Screening crystals with the Heusler structure by minimum optical phonon frequency

Task: pick out, from 11 crystals with the Heusler structure, one with a minimum optical phonon frequency of 182.24 cm⁻¹ (within 5.00 cm⁻¹). The minimum optical phonon frequency comes from PET-OMAD-S runs in UPET, one crystal per run.

The table shows the mean nearest-neighbour distance for every candidate, taken from earlier calculations.

<table>
<tr><th>candidate</th><th>mean nearest-neighbour distance (Å)</th></tr>
<tr><td>ScPd2Sn</td><td>2.8101</td></tr>
<tr><td>LiIn2Pd</td><td>2.8210</td></tr>
<tr><td>NbWMo2</td><td>2.7421</td></tr>
<tr><td>MgInSn2</td><td>3.1818</td></tr>
<tr><td>Ca2AgAu</td><td>3.1168</td></tr>
<tr><td>TiInCu2</td><td>2.6688</td></tr>
<tr><td>MgAlAg2</td><td>2.7862</td></tr>
<tr><td>LiIn2Pt</td><td>2.8203</td></tr>
<tr><td>VInFe2</td><td>2.5493</td></tr>
<tr><td>MgZnAg2</td><td>2.7607</td></tr>
<tr><td>TiTaMo2</td><td>2.7399</td></tr>
</table>

For crystals with the Heusler structure, earlier results link mean nearest-neighbour distance and minimum optical phonon frequency. Where the mean nearest-neighbour distance is larger, the minimum optical phonon frequency is mostly lower. That steers the search.

We begin with MgInSn2. It gives 61.41 cm⁻¹.

The value falls short. We choose TiInCu2 next, since its mean nearest-neighbour distance, 2.6688 Å, is smaller. It gives 135.47 cm⁻¹.

That is too low. So we pick a crystal with a smaller mean nearest-neighbour distance: VInFe2, whose mean nearest-neighbour distance is 2.5493 Å. It gives 178.95 cm⁻¹.

So this crystal is the one sought. We stop here.